This search determines which of 15 point defects in crystals that contain copper reaches a change in volume per atom of 4.8 % within 0.2 %. The change in volume per atom is obtained with PET-MAD-S 1.6+D3(BJ) in UPET, for one candidate per run.

Earlier calculations give the following values of distance to the site's neighbours for the candidates.

```
candidate     crystal structure                      defect  mean distance to neighbours (Å)
Cu2HgGeS4                 I-42m  Zn-doped, cell of 32 atoms                           2.3786
CdCu2SnSe4                I-42m  As-doped, cell of 32 atoms                           2.4496
Cu2ZnSnS4                   I-4  Pb-doped, cell of 32 atoms                           2.7442
GaCuTe2                   I-42d  Pb-doped, cell of 32 atoms                           2.9514
In3CuP2Te2                P-4m2   S-doped, cell of 32 atoms                           2.6501
CdCu2GeS4                Pmn2_1  Ga-doped, cell of 32 atoms                           2.3315
ZnCu2GeSe2S2             Pmn2_1                       25% I                           2.7588
Cu3PSe4                   I-42m  Si-doped, cell of 32 atoms                           2.2856
GaInCu2Se4                  I-4  Cd-doped, cell of 32 atoms                           2.6006
GaCuSe2                   I-42d  Zn-doped, cell of 40 atoms                           2.4504
InCuTe2                   I-42d  Cd-doped, cell of 32 atoms                           2.8045
LiCu3I4                   P-43m  Se-doped, cell of 32 atoms                           2.3364
CuBiSCl2                   Cmcm                      25% Zn                           2.3365
CuAuO                      Cmme  Hg-doped, cell of 24 atoms                           2.4517
CuInS2                    I-42d   P-doped, cell of 32 atoms                           2.3363
```

For point defects in crystals that contain copper, earlier results indicate that distance to the site's neighbours and change in volume per atom mostly rise together: a larger distance to the site's neighbours goes with a larger change in volume per atom. This relation is used to select candidates. Candidate 1: Si-doped Cu3PSe4. Calculated change in volume per atom: 0.1 %. Since the value falls short of the target, the search moves to a larger distance to the site's neighbours. Pb-doped Cu2ZnSnS4, at 2.7442 Å, gives 4.7 %. Pb-doped Cu2ZnSnS4 meets the target with 4.7 %. The search required two runs.